**Hf3Ti2Nb2C7 (Imm2): setting mean nearest-neighbour distance by pressure**

Hf3Ti2Nb2C7 (Imm2): the pressure that gives a mean nearest-neighbour distance of 2.199 Å within 0.003 Å is sought. Each run uses PET-MAD-S 1.6 in UPET 0.3.1. We can compute at 0, 5, 10 and 20 GPa, and at no setting in between.

Starting at 0 GPa: 2.228 Å.

As pressure usually brings the atoms closer together, a value that is too high calls for a step toward 5 GPa. That run gives 2.213 Å.

A straight line through the last two runs reaches the target near 9.7 GPa. Nearest available setting 10 GPa gives 2.199 Å.

This result is close enough to 2.199 Å, and the search ends.